The question is this. At which share of In replaced by Au does the lattice parameter b of In5Ni6Cu (Pmm2) reach 4.966 Å, within 0.004 Å? Calculations with PBEsol in VASP will answer it. Only the settings 0, 40, 60, 80 and 100 % can be computed. Values between them are not available.

The first run, at 40 %, gives 5.041 Å. This is too high. One run does not show which way to go. A second run is therefore made at 80 %. It gives 4.966 Å. This lies within the tolerance of the target, so the search ends.